On the strain along [0001] under uniaxial stress at which TiSiC2 (P3m1) attains a set volume per atom

Target: a volume per atom of 11.679 Å³ for TiSiC2 (P3m1), within 0.009 Å³, reached by adjusting the strain along [0001] under uniaxial stress. Each run is a PBE calculation in Quantum ESPRESSO 7.5. Calculations are possible at -3, -2, -1 and 0 % and at no other setting.

At -1 %, the first result is 11.741 Å³. The value so far is too high. Since stretching a crystal usually gives it more volume, -3 % was run next. It gave 11.629 Å³. The last two runs, joined by a straight line, point to about -2.1 %. At -2 %, the nearest available, 11.684 Å³ is obtained. The target of 11.679 Å³ is met within the tolerance. The search is complete after three runs.